I looked for the biaxial strain in the (001) plane at which the mean nearest-neighbour distance of ZrTiPb2O6 (I4/m) reaches 2.131 Å, within 0.001 Å, by calculating it with PET-OMat-S in UPET. Only -1.6, -0.8, 0, +0.8 and +1.6 % can be used as settings.

Starting at 0 %, I obtain 2.138 Å. The value so far is too high. Since stretching a crystal usually moves its atoms apart, I moved to −0.8 %, which gave 2.131 Å. The value is within the tolerance, so the search was complete after two runs.